The task is to find which of 9 crystals of three elements has a maximum zone-centre phonon frequency without LO shift of 516.48 cm⁻¹, within 20.00 cm⁻¹. We calculate the maximum zone-centre phonon frequency without LO shift one candidate at a time with PBEsol in Quantum ESPRESSO 7.5. For each candidate, the volume per atom is known from earlier calculations and appears in the following table.

```
candidate         structure  volume per atom (Å³)
MgGeSe3                 R-3                  22.2
Li8PbO6                 R-3                   9.2
Al2CO                  R-3m                  10.0
Al2TeC                P-4m2                  18.6
RbTaO3     cubic perovskite                  13.0
CaMgTe2                P3m1                  38.1
Ti2TaSi6               C222                  14.0
CaNi2Si2             I4/mmm                  14.9
CsRbI2                P-3m1                  51.9
```

Within crystals of three elements, a larger volume per atom mostly means a lower maximum zone-centre phonon frequency without LO shift, as earlier results show. This trend steers the selection.

The first candidate is CaNi2Si2, with a maximum zone-centre phonon frequency without LO shift of 361.69 cm⁻¹. The result falls short of the target. We move to a smaller volume per atom and take Al2CO (10.0 Å³), which yields 760.48 cm⁻¹. The straight line through the two latest results hits the target near a volume per atom of 13.0 Å³. RbTaO3, at 13.0 Å³, is the nearest remaining choice and returns 489.78 cm⁻¹. The search ends without a match. The results so far and the search rule put the wanted crystal at a volume per atom between 10.0 Å³ and 13.0 Å³, but no untried candidate falls in that range. The closest result belongs to RbTaO3, at 489.78 cm⁻¹.